# Tuning the mean nearest-neighbour distance of Si3N4 (I-43d) by pressure

The question was at which pressure the mean nearest-neighbour distance of Si3N4 (I-43d) reaches 1.7511 Å, within 0.0008 Å. We answered it with SevenNet-l3i5 calculations in SevenNet. Calculations could be set up at 0, 2, 4, 6 and 8 GPa and at no other settings.

A first run was made at 0 GPa and gave 1.7557 Å.

Because pressure usually brings the atoms closer together and the last result was too high, the next setting followed directly: 2 GPa. Its run gave 1.7513 Å. The value was within the tolerance, so we stopped after two runs.